The target is a lattice parameter b of 3.8996 Å for Bi4AsBrO4 (C2/m), within 0.0020 Å. I varied the pressure and calculated each setting with PBE in Quantum ESPRESSO 7.5. The settings available to me are 0, 0.5, 1 and 2 GPa, and nothing in between.

Starting at 0 GPa, I got 3.9306 Å. Right now the value is too high. Since pressure usually shortens the lattice parameters, I moved to 1 GPa. The value there is 3.9140 Å. Drawing a straight line through the last two points puts the target near 1.87 GPa. The nearest setting I can use is 2 GPa. It gives 3.8982 Å. This one is within the tolerance. The search is finished.